Search for a specified effective hole mass among crystals of three elements

Which of 9 crystals of three elements has an effective hole mass of 1.7 mₑ, to within 0.1 mₑ? To answer this, the effective hole mass is calculated for individual candidates in turn, using PBEsol in the unnamed code. The table below lists the band gap of each candidate, as known from earlier calculations.

| candidate | structure | band gap (eV) |
|---|---|---|
| Li4SO | P-43m | 2.64 |
| Ba2Nb2O7 | C2/m | 4.35 |
| InBN2 | R-3m | 0.45 |
| Al2In3P5 | I-4m2 | 1.21 |
| YInO3 | R3c | 2.66 |
| TiCdN2 | P3m1 | 0.68 |
| Al2SnO4 | Ama2 | 3.53 |
| MgZn4S5 | I-4m2 | 2.25 |
| K4BrCl3 | R-3m | 4.55 |

Within crystals of three elements, earlier results show a larger effective hole mass for most of those with a larger band gap. This serves as a guide in choosing among the candidates. Starting with InBN2, the calculation yields an effective hole mass of 0.5 mₑ. Since the result falls short of the target, the next candidate should have a larger band gap. This is MgZn4S5 (2.25 eV), which gives 0.4 mₑ. The result for MgZn4S5 moved away from the target, contrary to the rule of thumb. This indicates that the band gap is not the sole factor. The search continues. To raise the result, the next crystal has a larger band gap: Ba2Nb2O7, at 4.35 eV. Its calculation gives 2.6 mₑ. From a straight line through the previous two results, the target should lie at a band gap of about 3.49 eV. The nearest remaining crystal, Al2SnO4 at 3.53 eV, gives 1.7 mₑ. This is the crystal in question, and no further candidates are examined.